Which strain along [0001] under uniaxial stress gives NbCo6Mo (P-6m2) the density I wanted

I wanted to find the strain along [0001] under uniaxial stress at which NbCo6Mo (P-6m2) has a density of 9.66 g/cm³, give or take 0.01 g/cm³, and used PET-OMat-S in UPET 0.3.1 to get there. The only settings I can do runs at are -2.25, -1.5, -0.75 and 0 %.

My first run was at 0 %, which gives 9.58 g/cm³.
The result so far is too low, and stretching a crystal usually lowers its density. That points to -0.75 %, and the run there gave 9.62 g/cm³.
A straight line through the last two runs reaches the target at about -1.50 %. The nearest setting I can use is -1.5 %, which gives 9.66 g/cm³.
That is within the tolerance, so I stopped there.

For reference, this is the full list of runs, in the order they were done.

\begin{tabular}{lr}
\hline
strain (\%) & density (g/cm³) \\
\hline
0 & 9.58 \\
-0.75 & 9.62 \\
-1.5 & 9.66 \\
\hline
\end{tabular}